Which of 13 crystals that contain technetium has a density of states near the Fermi level of 0.857 states/eV per atom, within 0.020 states/eV per atom? The density of states near the Fermi level was calculated with PBEsol in VASP, one candidate at a time.

Previous calculations already provide the mean nearest-neighbour distance for all candidates. They are collected in the table.

<table>
<tr><th>candidate</th><th>structure</th><th>mean nearest-neighbour distance (Å)</th></tr>
<tr><td>TcO2</td><td>fluorite</td><td>2.078</td></tr>
<tr><td>TcO2</td><td>I4_1/amd</td><td>1.968</td></tr>
<tr><td>TiTc</td><td>CsCl type</td><td>2.656</td></tr>
<tr><td>TcWO6</td><td>P4/mmm</td><td>1.869</td></tr>
<tr><td>TcO2</td><td>P4_2/mnm</td><td>1.921</td></tr>
<tr><td>TcSi</td><td>P2_13</td><td>2.380</td></tr>
<tr><td>ReTcO6</td><td>P4/mmm</td><td>1.872</td></tr>
<tr><td>CsGaTc2O6</td><td>P4/mmm</td><td>1.975</td></tr>
<tr><td>AlTc2</td><td>I4/mmm</td><td>2.599</td></tr>
<tr><td>TcW3</td><td>Pm-3n</td><td>2.565</td></tr>
<tr><td>TcN</td><td>NiAs type</td><td>2.133</td></tr>
<tr><td>OsTcO6</td><td>P4/mmm</td><td>1.859</td></tr>
<tr><td>SrCaScTcO6</td><td>F-43m</td><td>2.104</td></tr>
</table>

Among crystals that contain technetium, a larger mean nearest-neighbour distance has mostly gone with a higher density of states near the Fermi level in earlier results, and the search uses this.

First in line is TcN. Its density of states near the Fermi level is 0.590 states/eV per atom.

Below the target, so the search turns to a larger mean nearest-neighbour distance. For TcSi, with a mean nearest-neighbour distance of 2.380 Å, the result is 0.715 states/eV per atom.

That is too low, so a crystal with a larger mean nearest-neighbour distance comes next: TcW3, with a mean nearest-neighbour distance of 2.565 Å. It gives 0.863 states/eV per atom.

This crystal is the one we were looking for, so the search stops here.